Tuning the density of ScZnGaO4 (R3m) by biaxial strain in the (0001) plane

This search looks for the biaxial strain in the (0001) plane that gives ScZnGaO4 (R3m) a density of 5.168 g/cm³, within 0.010 g/cm³. All runs use PET-OMAD-S+D3(BJ) in UPET 0.3.1. The available settings are -1.2, 0, +1.2 and +2.4 %. No others can be run.

Run 1, at 0 %: 5.232 g/cm³. Stretching a crystal usually lowers its density. The value so far is too high. So +1.2 % is tried next. It gives 5.167 g/cm³. This is close enough. The search is complete after two runs.